Which thickness of a film with (11-20) faces gives Al2PN (P3m1) the wanted minimum direct gap

The task is to find the thickness of a film with (11-20) faces that gives Al2PN (P3m1) a minimum direct gap of 1.5 eV within 0.1 eV. Each run is an r2SCAN+D4 calculation in the unnamed plane-wave code. Before these calculations, the structures had been relaxed with PBE. Runs are restricted to the following settings: 5.2, 8.7, 12.2 and 15.7 Å.

The first run is at 15.7 Å and gives 0.9 eV.

The opening run was at the limit of the settings and gave too low a value. All other settings are therefore on the same side, and 8.7 Å came next. It returned 1.5 eV. That is within the tolerance, so the search stops here.